I wanted the biaxial strain in the (001) plane at which TiWO4 (I-4m2) has a density of states near the Fermi level of 0.412 states/eV per atom, to within 0.006 states/eV per atom. To find it, I ran PBE in Quantum ESPRESSO. I have -2, -1, 0, +1 and +2 % to choose from when setting up runs, and nothing in between.

I began with 0 % and got 0.337 states/eV per atom. The value is below the target. To see which direction raises it, I ran -2 % next and got 0.282 states/eV per atom. From a linear estimate over the last two runs, the target should be near +2.7 %. The nearest setting I can use is +2 %: 0.409 states/eV per atom. That is close enough to 0.412 states/eV per atom, so I ended the search here.